**On the share of K replaced by Cs required for a given lattice parameter a of KCl (rock salt)**

At which share of K replaced by Cs does the lattice parameter a of KCl (rock salt) come to 6.390 Å, within 0.030 Å? Calculations with PBE, carried out in VASP, are used to answer this. A run may be performed at each of the settings 0, 25, 50, 75 and 100 %, but at no other setting.

The initial calculation at 25 % yields 6.615 Å. This exceeds the target. To learn which way to go, a second run is made at 0 %, which gives 6.382 Å.

The result agrees with the target of 6.390 Å within the tolerance, so the search is complete after two runs. An interpolation between the runs places the exact value of 6.390 Å at about 0.9 %.